### Dependence of the band gap of ScAlInN3 (Imm2) on strain along [001] under uniaxial stress

The target is a band gap of 1.89 eV ± 0.01 eV for ScAlInN3 (Imm2). The strain along [001] under uniaxial stress is varied, and each setting is evaluated with PBEsol in VASP 6.6.1. The runs are restricted to the settings -1.5, -1, -0.5 and 0 %.

The search was started at 0 %, where a value of 1.86 eV was obtained. A value that was too low was obtained with the first run, which used an extreme setting. Settings on one side only are left to be tried. −1 % was run next and yielded 1.93 eV. A straight line through the last two runs reaches the target at about −0.43 %. The nearest available setting, −0.5 %, gave 1.89 eV. This lies within the tolerance, and the search was completed.